Target volume per atom for CaGa2 (P6_3/mmc): a search over pressure

The aim is to find the pressure at which CaGa2 (P6_3/mmc) has a volume per atom of 21.51 Å³, to within 0.04 Å³. I use PBE in GPAW 26.7.0. Available settings: 0, 0.5, 1 and 2 GPa. Calculations at other settings are not possible.

Starting at 0 GPa, I get 21.76 Å³.

Result so far: too high. It is known that pressure lowers the volume per atom, which points to 1 GPa. That run gives 21.32 Å³.

The linear estimate from the last two runs is about 0.57 GPa. I run the closest setting, 0.5 GPa, and get 21.53 Å³.

That is within the tolerance, so the search ends here.